Of 10 crystals of space group I-4m2, one is sought whose formation energy comes to 0.5447 eV/atom, within 0.0800 eV/atom. Each candidate is calculated in turn with PBEsol in Quantum ESPRESSO 7.5. Earlier calculations give the mean nearest-neighbour distance of each candidate:

```
candidate  mean nearest-neighbour distance (Å)
Hg5TeSe4                                2.6798
MnNiSb                                  2.5263
YSc2InN4                                2.2369
In5AsP2N2                               2.3534
RbAlH4                                  1.8422
AlIn2PN2                                2.1294
Au4BrN                                  2.2044
ZrSi2SnO8                               1.7122
Ga2InSb3                                2.6827
SiPb                                    2.8603
```

For crystals of space group I-4m2, earlier results link a larger mean nearest-neighbour distance to a higher formation energy in most cases. The choice of the next candidate follows this trend.

The calculation for AlIn2PN2 comes first and yields −0.3353 eV/atom.

Too low, so the search moves to a larger mean nearest-neighbour distance. The choice is In5AsP2N2, with 2.3534 Å, which gives 0.0166 eV/atom.

The last two results, joined by a straight line, call for a mean nearest-neighbour distance near 2.6896 Å. Among those left, Ga2InSb3 (2.6827 Å) is closest. It gives −0.0915 eV/atom.

This goes against the rule of thumb: the value for Ga2InSb3 lies further from the target. Other factors besides the mean nearest-neighbour distance play a part. To raise the result, a crystal with a larger mean nearest-neighbour distance is taken: SiPb (2.8603 Å). Its result is 0.5020 eV/atom.

This is the crystal that was looked for, and the search stops here.